# Candidates among crystals of three elements for a required elastic constant C44

The task is to find, among 14 crystals of three elements, one whose elastic constant C44 equals 55.16 GPa within 4.00 GPa. Each candidate is calculated in turn with MACE 0.3.16 at the MACE-MPA-0 level.

Values of the volume per atom are available for all candidates from earlier calculations. They are set out in the following table.

```
candidate	volume per atom (Å³)
Ta2Al5Ru (P4/mmm)	15.553
Li2LaSn (Heusler)	21.461
SiSn3O8 (R-3)	10.363
LaNi4Au (P-6m2)	16.023
Zr3HfN4 (I4/mmm)	12.092
Co2NiRu (R3m)	11.911
Fe2Co3Ni3 (P4mm)	11.248
Si5CN8 (R-3m)	8.264
Zn2TeSe (R3m)	26.690
WMoSb2 (P-3m1)	21.640
FeNi2Te4 (spinel)	21.491
Ga2CdO4 (R3m)	12.497
KLuTe2 (R-3m)	34.940
Li2ZnSi3 (P3m1)	15.727
```

In earlier results for crystals of three elements, the volume per atom and the elastic constant C44 mostly change in opposite directions: a larger volume per atom is accompanied by a lower elastic constant C44. The choice of candidates follows this trend.

The first candidate is Fe2Co3Ni3, and its elastic constant C44 comes out as 119.02 GPa. Since the result is too high, a larger volume per atom is required. The candidate WMoSb2 (21.640 Å³) gives 57.35 GPa. The search is ended here, since this crystal is the one sought. It was found after two runs.